# Screening crystals that contain aluminium for a target bulk modulus

To find which of 9 crystals that contain aluminium has a bulk modulus of 55.35 GPa within 3.00 GPa, I calculated the bulk modulus for one candidate at a time with PBE in GPAW. For each candidate, the formation energy is known from earlier work. The table lists them.

```
candidate,structure,formation energy (eV/atom)
AlTlAsP,Pmm2,-0.177
Al3InP4,P-43m,-0.531
AlIn2P3,I-4m2,-0.368
Al2Ni,Immm,-0.392
Al3BiSb2,I-4m2,-0.091
Al3Cu,Cmmm,-0.056
LiAl3,I4/mmm,-0.090
Al4SbP3,Amm2,-0.457
ScAlN2,P4/mmm,-1.371
```

What helps in picking candidates is that, for crystals that contain aluminium, earlier results mostly pair a higher formation energy with a lower bulk modulus.

For Al3InP4, the first one tried, the bulk modulus is 76.94 GPa.

To bring the value down, the next candidate needs a higher formation energy. That is AlIn2P3, with −0.368 eV/atom, which gives 67.38 GPa.

Drawing a straight line through the last two points, the target sits near a formation energy of −0.163 eV/atom. The closest remaining crystal is AlTlAsP, at −0.177 eV/atom, which gives 54.80 GPa.

So this crystal is the one, found after three runs.